## How I found the shear strain ε_xz for a chosen band gap in MgTe (wurtzite)

I wanted to find the shear strain ε_xz at which MgTe (wurtzite) has a band gap of 2.30 eV, give or take 0.01 eV, and used PBEsol in the unnamed code to get there. My runs are limited to 0, +0.33, +0.67, +1, +1.33, +1.67 and +2 %, with nothing in between.

My first run was at +1 %, which gives 2.35 eV.

The value is above the target, and with a single point I can't tell the direction, so I tried +0.33 % next, which gives 2.38 eV.

A linear estimate from the last two runs gives roughly +2.12 %, so the next run was at +2 %, the closest I can do, with 2.30 eV.

That is within the tolerance, so I stopped there.